The question is which of 12 crystals of space group Cmmm has a density of 3.41 g/cm³ to within 0.20 g/cm³. The density is obtained candidate by candidate from PBE calculations in the unnamed code.

The mean atomic mass is already known for every candidate and is listed below:

| candidate | mean atomic mass (u) |
|---|---|
| Sn2As2Se | 93.25 |
| Be2SbP3 | 38.78 |
| Mg8Si4H | 23.68 |
| NaRh | 62.95 |
| AlC | 19.50 |
| NbAl3Pb | 76.21 |
| HfF5 | 45.58 |
| HfMnN2 | 65.36 |
| Mg2H3 | 10.33 |
| WSi2C3 | 46.01 |
| TiAl2 | 33.94 |
| Sb | 121.76 |

For crystals of space group Cmmm, earlier results indicate that the mean atomic mass and the density mostly rise together, with a higher mean atomic mass going with a higher density. We let this guide the search.

1. The search starts with Mg2H3, for which the result is 1.16 g/cm³.
2. The value is too low. A higher mean atomic mass should help, so we take WSi2C3, whose mean atomic mass is 46.01 u, and obtain 5.59 g/cm³.
3. Taking the last two results as points on a straight line places the target at a mean atomic mass near 28.45 u. With 23.68 u, Mg8Si4H is the nearest remaining candidate. It gives 1.99 g/cm³.
4. The linear estimate from the last two results is a mean atomic mass of roughly 32.49 u. Among those left, TiAl2, at 33.94 u, is nearest, and its calculation gives 3.50 g/cm³.

The search is thus finished after four runs, since this crystal is the one we set out to find.